Calculations at the PBE level in CP2K 2026.2 were used to locate the share of Br replaced by I at which CsPbBr3 (cubic perovskite) attains a band gap of 1.43 eV, to within 0.01 eV. Runs can be carried out only at 0, 33.3, 66.7 and 100 %, with no intermediate settings.

At 100 %, the initial run returns 1.40 eV.

With the first run placed at one end of the range of settings and its result too low, all remaining candidates lie on a single side. Among them, 66.7 % comes next, and it gives 1.43 eV. The result lies close enough to 1.43 eV to fall within the tolerance, and no further runs are needed.